The aim is to find the share of Se replaced by S at which the lattice parameter a of Pb2TeSe (Pmmm) reaches 4.484 Å, within 0.004 Å. Calculations with r2SCAN in the unnamed plane-wave code answer this. The calculations are available only at the following settings: 0, 33.3, 66.7 and 100 %.

The search begins at 100 %, which gives 4.397 Å. The first run was made at an extreme setting. Its result was too low. This left only the settings on one side as candidates. The next choice was 33.3 %, which gave 4.451 Å. The change was in the right direction but insufficient. The search continues at 0 %, which yields 4.482 Å. With this result, the target of 4.484 Å is met within the tolerance. The search is complete.